Search over biaxial strain in the (100) plane for a target density of CdPb3Se4 (C2/m)

At which biaxial strain in the (100) plane does the density of CdPb3Se4 (C2/m) come to 7.95 g/cm³, to within 0.02 g/cm³? Calculations with r2SCAN in VASP are used to find out. Runs are limited to -1.5, 0, +1.5 and +3 %.

The search starts at 0 %, with a result of 7.83 g/cm³. The current result is too low. Since stretching a crystal usually lowers its density, the next run uses −1.5 %, on the side this indicates. It gives 7.95 g/cm³. This is within the tolerance, and the search ends.